Worked example: finding the pressure at which AlTl3 (P-6m2) reaches a chosen lattice parameter c

We want the pressure that brings the lattice parameter c of AlTl3 (P-6m2) to 10.80 Å, with a tolerance of 0.01 Å. To find it, we run calculations with PET-MAD-S 1.6 in UPET at several settings. Keep in mind that results can be obtained for 0, 0.5, 1 and 2 GPa only, so those are the settings we can check.

Run one is at 0 GPa and yields 10.88 Å. So far the result is too high. Here it helps that pressure usually shortens the lattice parameters. Following that, we move to 1 GPa, which gives 10.76 Å. From the last two results, a straight line suggests about 0.67 GPa. So we try 0.5 GPa, the nearest available setting. The result is 10.82 Å. The search ends without a match. The target of 10.80 Å falls between 0.5 GPa and 1 GPa, two neighbouring settings, and neither is close enough. The better of them is 0.5 GPa, at 10.82 Å. A straight line between their results crosses the target at about 0.67 GPa.